Finding the biaxial strain in the (0001) plane that gives ZnHgSeS (P3m1) a target mean nearest-neighbour distance

At which biaxial strain in the (0001) plane does the mean nearest-neighbour distance of ZnHgSeS (P3m1) come to 2.4569 Å, within 0.0010 Å? This is determined here with PBEsol calculations carried out in the unnamed code. For this question, the available settings are -0.8, 0, +0.8 and +1.6 %. Runs at any setting in between cannot be made.

Starting at 0 %, the calculation returns 2.4439 Å. So far the value is too low. Since stretching a crystal usually moves its atoms apart, the next setting should lie on the side that corrects this, and +0.8 % was chosen. It gave 2.4505 Å. A straight line through the last two results reaches the target at about +1.58 %. The nearest available setting is +1.6 %, which gives 2.4571 Å. With this result the target of 2.4569 Å is met within the tolerance, and the search ends.